Calculations with PBEsol in GPAW are used to find which of 12 crystals of space group P2/m has a Fermi velocity of 7.2 ×10⁵ m/s to within 0.2 ×10⁵ m/s, treating one candidate at a time. The geometries were not optimized with the present method. They had been relaxed with PBE in advance.

The mean atomic mass is already known for each candidate and is listed in the following table.

| candidate | mean atomic mass (u) |
|---|---|
| MnFeCo2 | 57.16 |
| Fe2CoCu | 58.54 |
| TaW3 | 183.12 |
| TiTaRe2 | 150.31 |
| W3Mo | 161.87 |
| ScTaMo2 | 104.45 |
| NbW3 | 161.11 |
| Mn2CoNi | 56.88 |
| AlW3 | 144.63 |
| TiW3 | 149.85 |
| CoNiCu2 | 61.18 |
| Fe2NiPt | 91.37 |

The choice of the next candidate is guided by earlier results for crystals of space group P2/m, in which a higher mean atomic mass is mostly accompanied by a higher Fermi velocity.

The first crystal taken up is TiW3, and its Fermi velocity is found to be 4.0 ×10⁵ m/s.

This is below the target, so a crystal with a higher mean atomic mass is taken next. The choice is TaW3, whose mean atomic mass is 183.12 u, and it gives 7.5 ×10⁵ m/s.

Because the result lies above the target, the choice falls on a crystal with a lower mean atomic mass, namely W3Mo (161.87 u). The calculated value is 7.2 ×10⁵ m/s.

This satisfies the tolerance, so the crystal is the one sought. The search required three runs in total.